**Candidates from crystals that contain hafnium for a given elastic constant C13**

Question: which of 9 crystals that contain hafnium has an elastic constant C13 of 104 GPa, within 3 GPa? The elastic constant C13 is calculated for one candidate at a time, with PET-OMat-S in UPET. Each candidate already has a calculated formation energy. These are:

```
candidate  structure  formation energy (eV/atom)
HfTiSbP       P6_3mc                       -0.94
HfTiB2        P4/mmm                       -0.34
Hf5Al2C3        R-3m                       -0.80
Hf2CrCN2        P3m1                       -1.15
Cs2HfPCl       P-6m2                       -0.80
Sc2HfN3        P-3m1                       -1.98
HfAl3         I4/mmm                       -0.38
Hf2Ta3N5        R-3m                       -1.27
ZrHf2CN2        P3m1                       -1.58
```

Among crystals that contain hafnium, a higher formation energy mostly goes with a lower elastic constant C13, according to earlier results. The choice follows this. For HfTiB2, taken first, the elastic constant C13 is 76 GPa. The result lies below the target. The next candidate therefore has a lower formation energy: HfAl3, at -0.38 eV/atom, which gives 62 GPa. The rule of thumb fails for HfAl3: its result lies further off. The formation energy is only a rough guide. To bring the value up, Hf5Al2C3 is chosen (formation energy -0.80 eV/atom, lower). Result: 74 GPa. Drawing a straight line through the two latest points gives a formation energy of roughly -1.85 eV/atom. Sc2HfN3, with -1.98 eV/atom, is nearest and yields 106 GPa. Close enough to 104 GPa, so this crystal is the answer. Stopped after four runs.